For In2BSb3 (P-3m1), the biaxial strain in the (11-20) plane giving a mean nearest-neighbour distance of 2.888 Å, within 0.003 Å, was sought. The runs used PBEsol in the unnamed plane-wave code. Runs were available for -2, -1, 0, +1 and +2 %, and only for these.

The run at 0 % came first and yielded 2.872 Å. The result up to this point was too low, and stretching a crystal usually moves its atoms apart. The search accordingly moved to +1 %, where the value was 2.879 Å. The straight line through the last two points crossed the target at about +2.3 %. At +2 %, the nearest setting, the result was 2.886 Å. The result lay within the tolerance of the target, so no further runs were made.